Among 8 crystals of space group Cm, a crystal with an effective electron mass of 0.40 mₑ, within 0.08 mₑ, was sought. The effective electron mass was calculated for one candidate at a time with PBE in CP2K.

Values of the band gap from earlier calculations are collected below for all candidates.

```
candidate	band gap (eV)
Sc2HfSiO7	4.405
Al2WSnO8	1.898
Sc3Zn2InO8	2.218
HfW2SnN4O4	1.675
Zn8TeSeS6	0.745
Al2Ga3InP6	1.372
Sc2GaInO6	2.608
Al5Ga3As7P	1.197
```

For crystals of space group Cm, earlier results indicate that the effective electron mass tends to be larger when the band gap is larger. This was used to select the next candidate.

Starting with Sc2HfSiO7, the effective electron mass comes out as 2.31 mₑ. Too high. Moving to a smaller band gap, the next candidate is Sc3Zn2InO8 (2.218 eV), which yields 0.33 mₑ. The result matches the target of 0.40 mₑ within the tolerance, so this is the crystal sought.